At which biaxial strain in the (0001) plane does the density of BaSr2P2O8 (R-3m) reach 4.62 g/cm³, within 0.02 g/cm³? Calculations with SevenNet-l3i5+D3(BJ) in SevenNet are used to find out. Runs can be performed at 0, +1.5, +3 and +4.5 % and at no other settings.

The first run, at 0 %, gives 4.77 g/cm³. It is established that stretching a crystal usually lowers its density. With the value so far too high, the search continues at +3 %. The result is 4.58 g/cm³.

With the target between the values at 0 % and +3 %, the search moves to +1.5 %, which gives 4.68 g/cm³. The results for +1.5 % and +3 %, two neighbouring settings, enclose the target of 4.62 g/cm³, yet neither is within the tolerance. No setting is found. The best available is +3 %, with 4.58 g/cm³. Linear interpolation between the two suggests about +2.4 %.